The aim is to identify, among 13 crystals that contain tellurium, one with an elastic constant C13 of 45 GPa within 1 GPa. The candidates are calculated one after the other with PBEsol in GPAW 26.7.0.

Values of the mean nearest-neighbour distance are available from earlier calculations for all candidates and are summarised in the following table.

| candidate | mean nearest-neighbour distance (Å) |
|---|---|
| Al2TeC (R3m) | 2.1444 |
| GaAuHg2Te4 (I-4) | 2.7019 |
| ZnHg2Te2S (P3m1) | 2.5713 |
| InAuTe2 (P3m1) | 2.7436 |
| MgHg2Te3 (I-4m2) | 2.8012 |
| Ge2TeSe (P4/mmm) | 2.8695 |
| SnPb3Te3Se (P4/mmm) | 3.1001 |
| In4GeBi2Te (I-42m) | 2.7295 |
| MgBeHg2Te4 (P3m1) | 2.6673 |
| GeSnTeS (R3m) | 2.7884 |
| Hg4TeSe2S (P-42m) | 2.6304 |
| K4TeSe (R-3m) | 3.3270 |
| AlAgHg2Te4 (I-42m) | 2.6964 |

The selection makes use of the observation, from earlier results for crystals that contain tellurium, that a larger mean nearest-neighbour distance is mostly accompanied by a lower elastic constant C13.

For the first candidate, In4GeBi2Te, the calculation gives 32 GPa. Since the value falls short of the target, a candidate with a smaller mean nearest-neighbour distance is chosen, namely Hg4TeSe2S (2.6304 Å). The calculation yields 45 GPa. This crystal meets the target of 45 GPa within the tolerance and is thus the one that was sought. The search required two runs.